## The hunt for a set transverse speed of sound among crystals that contain niobium

Which of 12 crystals that contain niobium has a transverse speed of sound of 4.28 km/s, within 0.06 km/s? Calculations with MACE-MPA-0 in MACE 0.3.16, one candidate at a time, can find out. For every candidate, the mean atomic mass is known in advance, as follows.

```
candidate   structure  mean atomic mass (u)
Nb2Cr2CN       P2_1/m                  52.6
TaNbP2           C2/m                  84.0
TiNb2MnP2      Pmn2_1                  58.4
Na2TaNbO6      P4/mmm                  41.6
Nb6CN2          P-3m1                  66.4
TiNb3N4         Pm-3m                  47.8
TaNb7P8          Fmm2                  67.4
NbCo4Mo         F-43m                  70.8
TiNbN2           Pmm2                  42.2
Zr2NbSiC4        P3m1                  43.9
TiTaNb2Re4       P2/m                 144.9
ZrHfNbN3         Imm2                  67.4
```

Among crystals that contain niobium, a higher mean atomic mass has mostly gone together with a lower transverse speed of sound in earlier results, and that pattern guides the search.

The first candidate is TiNbN2, and its transverse speed of sound comes out as 4.60 km/s. Above the target, then. Next in line is Nb2Cr2CN, chosen for its higher mean atomic mass of 52.6 u, and it gives 4.29 km/s. This crystal fits, and the search ends here.